The target is a density of 4.2 g/cm³, within 0.1 g/cm³. There are 10 crystals that contain titanium to choose from. Candidates are calculated one by one, using SevenNet-l3i5 in SevenNet. The table below shows the known mean atomic mass of each candidate.

```
candidate   structure  mean atomic mass (u)
Ti5AlSiC3         R3m                 33.04
ZrTiSe4         P-4m2                 75.83
Zr2TiAl          R-3m                 64.32
TiVO4          I4_1md                 27.13
HfTiNbVSi8         Cm                 49.57
Zr2TiSi       Heusler                 64.60
ZrHfTiN3         I4mm                 59.93
Ti2TaVC4         C2/m                 46.96
LiTi2AlO6        Pmm2                 22.57
TiZnSeC           R3m                 51.06
```

Earlier results for crystals that contain titanium show a trend. Those with a higher mean atomic mass mostly have a higher density. This guides the choice.

The first candidate is Zr2TiSi. Its density comes out at 5.8 g/cm³. This lies above the target. A lower mean atomic mass should help. HfTiNbVSi8 is taken next, with a mean atomic mass of 49.57 u. The result is 5.6 g/cm³. Too high. The next candidate needs a lower mean atomic mass. That is Ti5AlSiC3, at 33.04 u. Its result is 4.3 g/cm³. That is close enough to 4.2 g/cm³. So this crystal is the answer. It took three runs.